Among 16 crystals of three elements, which one has a mean nearest-neighbour distance of 2.33 Å, within 0.02 Å? I find out with HISS calculations in the unnamed plane-wave code, one crystal at a time.

The mean atomic mass is known for all candidates. The table below shows it.

| candidate | mean atomic mass (u) |
|---|---|
| B2AsP (Cm) | 31.88 |
| Zn2HgSe3 (I2_12_12_1) | 94.71 |
| Zr5C2N3 (P-6m2) | 52.22 |
| Ti2TaC3 (Immm) | 52.12 |
| Ga2PN (P4/mmm) | 46.11 |
| Hf3Nb3B4 (Amm2) | 85.74 |
| LaCuO2 (P6_3/mmc) | 58.61 |
| Lu2BiN (P4/nmm) | 143.23 |
| Nb2NiSi2 (Immm) | 60.14 |
| GaCuSe2 (I-42d) | 72.80 |
| Co4BC (Fdd2) | 43.09 |
| BaMgIn3 (I-4m2) | 101.22 |
| Hf5NbB4 (P4/m) | 102.86 |
| LaSbO3 (R3m) | 61.73 |
| Pd4SiGe (P4/mmm) | 87.73 |
| TiTa2N (P4/nmm) | 105.94 |

For crystals of three elements, a higher mean atomic mass has mostly gone with a larger mean nearest-neighbour distance in earlier results, and this guides my choice. I begin the search with Pd4SiGe and obtain 2.46 Å. Too high. The next candidate should have a lower mean atomic mass, so I pick GaCuSe2 (72.80 u), which gives 2.41 Å. A straight line through the last two results puts the target at a mean atomic mass of about 48.91 u. Of the candidates left, Ga2PN comes nearest (46.11 u), and it gives 2.35 Å. It matches the target of 2.33 Å within the tolerance, so this is the crystal I was looking for.